Here's the question: at which volume per atom does the pressure of BAs (zinc blende) reach 6 GPa, to within 1 GPa? We answer it with revPBE+D3(BJ) calculations in the unnamed plane-wave code. Before guessing, remember that the setting can only be 12.799, 13.354, 13.626 and 13.865 Å³, because those are the runs we are able to do.

We start at 13.865 Å³ and get −5 GPa. We are too low at this point. The physics helps here: a smaller volume means a higher pressure. So we move to 13.354 Å³, and that gives 0 GPa. Drawing a straight line through these two points, the target falls at roughly 12.74 Å³. We go to 12.799 Å³, the closest setting we can use, and get 6 GPa. Close enough to 6 GPa, and the search ends after three runs.